Calculations with PBEsol in VASP determine which biaxial strain in the (001) plane brings the maximum atomic spin moment of Mn2PdIr (C2/m) to 3.15 μB, within 0.01 μB. Runs are possible only at the following settings: -1, 0, +1 and +2 %.

The search starts at 0 %, which gives 3.07 μB.

This is below the target. One run does not show which direction raises the value, so a second run is made at +1 %. It gives 3.14 μB.

This meets the target of 3.15 μB within the tolerance, and the search is complete after two runs.